We asked at which number of layers the band gap of BN (P-6m2) reaches 4.24 eV, to within 0.02 eV, and answered this with LDA calculations in PySCF 2.15.1. Before these calculations, the structures were relaxed with a different method, rev-vdW-DF2. The setting can take only the values 1, 2, 3 and 5 layers, and no other values were available for the calculations.

We started at 2 layers, which gives 4.34 eV. This lies above the target. To learn in which direction the value changes, a second run was made at 3 layers, giving 4.30 eV. The last step helped but was not large enough. A run further on, at 5 layers, gives 4.23 eV. This value is close enough to the target of 4.24 eV, and no further runs are needed.